Using VASP with mBJ, band gap is calculated candidate by candidate to find which of 11 crystals that contain boron reaches 1.5 eV within 0.2 eV. All structures had previously been relaxed at the rev-vdW-DF2 level. Known values of mean atomic mass for all candidates are given in the following table.

| candidate | mean atomic mass (u) |
|---|---|
| BAs (Fmm2) | 43 |
| AlBN2 (Pm) | 16 |
| BP (Fmm2) | 21 |
| BN (P6_3/mmc) | 12 |
| AlB4N5 (Cm) | 14 |
| AlBSb2 (Pmma) | 70 |
| B3PN2 (Cm) | 15 |
| BN (Fmm2) | 12 |
| AlBN2 (C2/m) | 16 |
| InBN2 (Pmm2) | 38 |
| BSb (Fmm2) | 66 |

Among crystals that contain boron, a higher mean atomic mass has mostly gone with a smaller band gap in earlier results. The choice of candidates follows this trend.

1. The calculation for AlBSb2 comes first and returns 0.0 eV.
2. Next is BAs, whose mean atomic mass of 43 u is lower. Its result is 0.4 eV.
3. A lower mean atomic mass is needed, and InBN2 (38 u) is calculated next, returning 1.6 eV.

The result matches the target of 1.5 eV, so this crystal is the one sought.